r2SCAN calculations in VASP 6.6.1 are used to find the share of Cl replaced by O at which the lattice parameter a of KCl (rock salt) equals 6.1544 Å to within 0.0070 Å. Runs are available at 0, 6.25, 12.5 and 25 % and at no other settings.

The first run, at 12.5 %, gives 6.2109 Å. The result is too high, but a single run says nothing about which way to go. A second run at 25 % gives 6.1504 Å. That is within the tolerance, and the search stops here, after two runs in total. By interpolation, the setting for exactly 6.1544 Å lies at about 24.17 %.